# SiGeO4 (Cmmm): strain along [100] under uniaxial stress for a specified static permittivity

Goal: a static permittivity of 13.26 for SiGeO4 (Cmmm), within 0.02, set by strain along [100] under uniaxial stress. All runs are PBE calculations in the unnamed code. Runs are possible only at -2.4, -1.2, 0, +1.2 and +2.4 %.

The search begins at −2.4 %, with a result of 13.21.

The opening run at the end of the available range fell short of the target. With one side excluded, −1.2 % is tried next. It gives 13.33. Look at −2.4 % and −1.2 %. No other setting lies between them. The target of 13.26 falls between their results. But both results miss the tolerance. So the search ends with −2.4 % as the closest, at 13.21. Drawing a straight line between the two results gives about −1.9 %.